# Finding the biaxial strain in the (001) plane at which BaO2 (I4/mmm) reaches a target volume per atom

For BaO2 (I4/mmm), the biaxial strain in the (001) plane giving a volume per atom of 16.0 Å³ within 0.1 Å³ is located with r2SCAN calculations in VASP 6.6.1. Computations were restricted to -2.4, -1.2, 0, +1.2 and +2.4 %.

Starting at 0 %, the result is 16.6 Å³.

-2.4 % is chosen next because the value is too high and stretching a crystal usually gives it more volume. It gives 16.0 Å³.

The target is met at -2.4 %, with 16.0 Å³, after two runs.